Screening films with (11-20) faces for a target ionisation energy

The aim is to identify which of 13 films with (11-20) faces has an ionisation energy of 5.9 eV, within 0.1 eV. The ionisation energy is calculated for one candidate at a time, using PBEsol in SIESTA 5.4.2. The crystal structures used in these calculations had previously been relaxed with PBE. The following table gives the band gap of each candidate, taken from previous calculations.

```
candidate          crystal structure    film  band gap (eV)
MgZrO3(11-20)                    R3c   5.3 Å          4.263
GaInAsP(11-20)                   R3m   6.2 Å          0.541
Si6SnC(11-20)                    R3m   3.8 Å          0.196
Zn4CdSeS4(11-20)                 R3m   5.9 Å          2.398
KBrO3(11-20)                     R3m  18.1 Å          3.959
Pb3Se2S(11-20)                 P-3m1   4.3 Å          1.647
Al3Ga2As5(11-20)                 R3m   6.1 Å          0.299
KSbO3(11-20)                     R-3   5.5 Å          2.350
ZnAlInO4(11-20)                  R3m   6.6 Å          1.732
GeSn2Te2Se(11-20)               P3m1   6.5 Å          0.606
Al2In3As4P(11-20)                R3m   6.3 Å          0.512
MgZrN2(11-20)                   R-3m   6.4 Å          1.656
YAl2InN4(11-20)                 P3m1   5.1 Å          0.807
```

Among films with (11-20) faces, a larger band gap has mostly been found together with a higher ionisation energy in earlier results, and the search is directed accordingly.

For YAl2InN4(11-20), the first crystal considered, the calculation gives 4.1 eV.

This is too low, so a crystal with a larger band gap is chosen next: KBrO3(11-20), with a band gap of 3.959 eV. It gives 6.3 eV.

This is too high, so a crystal with a smaller band gap is chosen next: Zn4CdSeS4(11-20), with a band gap of 2.398 eV. It gives 6.1 eV.

Being above the target, this result points to a crystal with a smaller band gap. KSbO3(11-20), whose band gap is 2.350 eV, gives 5.8 eV.

With this result the search is complete after four runs. The crystal matches 5.9 eV within the tolerance.